Finding a crystal with a given elastic constant C11 among crystals of space group P4/mmm that contain molybdenum

Calculations with PET-MAD-S 1.6 (UPET) were run on one candidate after the other to find which of 15 crystals of space group P4/mmm that contain molybdenum has an elastic constant C11 of 255.17 GPa, with a tolerance of 10.00 GPa.

Listed below is the mean nearest-neighbour distance for each candidate, as known from earlier calculations.

```
candidate,mean nearest-neighbour distance (Å)
ZrMoC2,2.2466
W3MoSe12,2.4395
MoTe2O9,1.8927
VZn6Mo,2.6704
NbMo5,2.7402
Ti2TaMo3,2.7587
NbMoC2,2.2124
TiMo3,2.7269
NbMo3,2.7618
Cu2RuMo,2.5757
Nb2RuMo,2.7577
TiRu2Mo,2.6443
NbMoN2,2.1854
W3MoO12,1.8946
PtRhMo6,2.7750
```

Earlier results for crystals of space group P4/mmm that contain molybdenum show that those with a larger mean nearest-neighbour distance mostly have a lower elastic constant C11. This trend guided the choice of candidates.

1. Calculation starts with ZrMoC2, which gives 387.82 GPa.
2. Too high. A crystal with a larger mean nearest-neighbour distance is chosen, Cu2RuMo (2.5757 Å), and gives 274.91 GPa.
3. Next, TiRu2Mo is chosen, since its mean nearest-neighbour distance of 2.6443 Å lies nearest to 2.6332 Å, where a straight line through the last two results meets the target. It gives 306.93 GPa.
4. Against the expectation from the mean nearest-neighbour distance, TiRu2Mo moves the result away from the target, showing that other factors matter as well. As the value is above the target, PtRhMo6 is chosen next for its larger mean nearest-neighbour distance of 2.7750 Å, and it gives 262.07 GPa.

This matches 255.17 GPa within the tolerance, and the search ends with this crystal.